### Looking through films with (100) faces for the right ionisation energy

The task here is to pick out, from 12 films with (100) faces, one with an ionisation energy of 4.927 eV to within 0.100 eV. The ionisation energy is calculated one crystal after another, using r2SCAN in the unnamed plane-wave code.

We already have the band gap for all candidates from earlier calculations:

| candidate | crystal structure | film | band gap (eV) |
|---|---|---|---|
| ThAgPO(100) | P4/nmm | 7.9 Å | 0.3 |
| Ag3AsS4(100) | Pmn2_1 | 3.9 Å | 1.8 |
| Sc2O3(100) | C2/m | 22.5 Å | 4.3 |
| LiGeBO4(100) | I-4 | 11.3 Å | 4.2 |
| SmClO(100) | P4/nmm | 3.9 Å | 1.0 |
| GaCuO2(100) | Pna2_1 | 13.3 Å | 0.4 |
| Pb7Se2S5(100) | C2/m | 8.2 Å | 1.4 |
| Ag2SiSe3(100) | Cmc2_1 | 6.0 Å | 1.9 |
| Na4MgTe2Cl2(100) | I4/mmm | 5.9 Å | 2.7 |
| BaCdPF(100) | P4/nmm | 8.7 Å | 1.4 |
| Sr2TiO4(100) | I4/mmm | 9.7 Å | 2.2 |
| Mg2ZnCd2S5(100) | Imm2 | 6.0 Å | 2.5 |

Past results on films with (100) faces point one way. A larger band gap usually comes with a higher ionisation energy, and that helps decide what to try.

Starting with Sr2TiO4(100), the calculated ionisation energy is 4.121 eV. The result is below the target, so the next candidate should have a larger band gap. Na4MgTe2Cl2(100) has 2.7 eV and comes out at 4.925 eV. That is the one. Finished after two runs.